The question is which of 12 films that contain nitrogen has a minimum direct gap of 1.5 eV, within 0.1 eV. We calculate the minimum direct gap for one candidate at a time, with PBE in VASP 6.6.1.

For each candidate, the mean nearest-neighbour distance is known from previous calculations, as listed here.

| candidate | crystal structure | film | mean nearest-neighbour distance (Å) |
|---|---|---|---|
| YSc2InN4(110) | – | 10 Å, In at the surface | 2.253 |
| LuN(001) | rock salt | 11.9 Å | 2.311 |
| Al5Ga3In2N10(11-20) | – | 8 Å, In at the surface | 1.895 |
| InAlN2(11-20) | P3m1 | 8.3 Å | 1.931 |
| Sc5AlN6(100) | C2/m | 6.7 Å | 2.145 |
| GaAlN2(100) | Pca2_1 | 11.0 Å | 1.865 |
| Sc2Al2InN5(110) | C2/m | 5.9 Å | 1.930 |
| AlGaAsN(11-20) | P3m1 | 3.6 Å | 1.973 |
| Si2N2O(010) | Cmc2_1 | 5.5 Å | 1.641 |
| AlInSbN(11-20) | R3m | 3.9 Å | 2.087 |
| AlB2N3(010) | Cm | 5.3 Å | 1.526 |
| YSc4N5(010) | Immm | 4.6 Å | 2.155 |

For films that contain nitrogen, earlier results indicate that the minimum direct gap is mostly smaller when the mean nearest-neighbour distance is larger. The next candidate is chosen with this in mind.

1. The first calculation, for AlB2N3(010), gives 2.5 eV.
2. The value exceeds the target. A candidate with a larger mean nearest-neighbour distance is GaAlN2(100) (1.865 Å), and its result is 2.1 eV.
3. That is too high, so a crystal with a larger mean nearest-neighbour distance is next: AlGaAsN(11-20), with a mean nearest-neighbour distance of 1.973 Å. It gives 2.2 eV.
4. Against expectation, the value for AlGaAsN(11-20) moved away from the target. We keep in mind that the mean nearest-neighbour distance is only a rough guide and carry on. Since we are above the target, we move to a larger mean nearest-neighbour distance. YSc4N5(010), at 2.155 Å, gives 0.5 eV.
5. A straight line through the last two results puts the target at a mean nearest-neighbour distance of about 2.048 Å. Of the remaining candidates, AlInSbN(11-20) (2.087 Å) comes nearest. It gives 1.5 eV.

This crystal is therefore the one we were looking for, and the search ends after five runs.